# Finding the strain along [001] under uniaxial stress that gives MnFeNi4Pt2 (C2/m) the wanted volume per atom

Question: which strain along [001] under uniaxial stress brings the volume per atom of MnFeNi4Pt2 (C2/m) to 12.782 Å³, within 0.006 Å³? We use MACE-MPA-0 calculations in MACE 0.3.16 to find out. Only the settings 0, +0.75, +1.5 and +2.25 % can be used for the runs.

The search starts at +1.5 %, with a result of 12.820 Å³. The current value is too high. Because stretching a crystal usually gives it more volume, the next setting is 0 %. This run gives 12.746 Å³. A straight line through the last two runs reaches the target at about +0.73 %. The nearest available setting is +0.75 %. It gives 12.783 Å³. That meets the target of 12.782 Å³. No more runs are needed.